## Which biaxial strain in its plane brings Ge2CO2 (single layer) to the target minimum direct gap?

This part looks for the biaxial strain in its plane that gives Ge2CO2 (single layer) a minimum direct gap of 1.786 eV, within 0.010 eV. All runs use PBEsol in Quantum ESPRESSO 7.5. The settings we can compute are limited to -3, -1.5, 0, +1.5 and +3 %.

We start at 0 %, which gives 1.726 eV. We are below the target but do not yet know which way to go, so we also run at -3 %. That gives 1.842 eV. From a straight line through the two latest points, the target should lie near -1.6 %. At -1.5 %, the nearest available setting, we get 1.791 eV. This is close enough to the target of 1.786 eV, and the search ends after three runs.